Which of 8 crystals that contain selenium has a band gap of 2.3 eV, within 0.1 eV? We answer this one candidate at a time. Each calculation uses TASK in VASP. The crystal structures were relaxed beforehand with r2SCAN. For every candidate, the mean atomic mass is already known. It is listed below.

| candidate | mean atomic mass (u) |
|---|---|
| SnSeS (I2_12_12_1) | 76.6 |
| AlCuSe2 (P6_3/mmc) | 62.1 |
| CuBSe2 (I-42d) | 58.1 |
| SiSe2 (P3_221) | 62.0 |
| Mg3Zn3Se2S4 (P3m1) | 46.3 |
| CdHgTeSe (Pmm2) | 129.9 |
| Sn2Se3S (C2) | 84.4 |
| CdHg3Se4 (Cm) | 128.8 |

The choice rests on earlier results for crystals that contain selenium. There, a higher mean atomic mass mostly comes with a smaller band gap.

The search begins with Mg3Zn3Se2S4. It gives 3.4 eV. The result lies above the target. So we move to a higher mean atomic mass. Sn2Se3S, with 84.4 u, gives 2.5 eV. Too high. The next candidate needs a higher mean atomic mass. We take CdHg3Se4, at 128.8 u. The result is 0.2 eV. Conclusion: the search finds no crystal. The target is 2.3 eV. By the results and the search rule, this requires a mean atomic mass between 84.4 u and 128.8 u. No untried candidate has a mean atomic mass in that range. Sn2Se3S came closest, with 2.5 eV.